We determine the biaxial strain in the (0001) plane at which Li2ZrTeO6 (R3) attains a minimum optical phonon frequency of 146.0 cm⁻¹ to within 0.5 cm⁻¹, using PBE in the unnamed plane-wave code. Only the settings -1.6, -0.8, 0, +0.8 and +1.6 % are admissible for the calculations.

At 0 %, the initial calculation yields 152.4 cm⁻¹. The value is too high. To learn which way to move, a second run at +1.6 % is made, giving 146.1 cm⁻¹. This lies within the tolerance, and the search ends after two runs.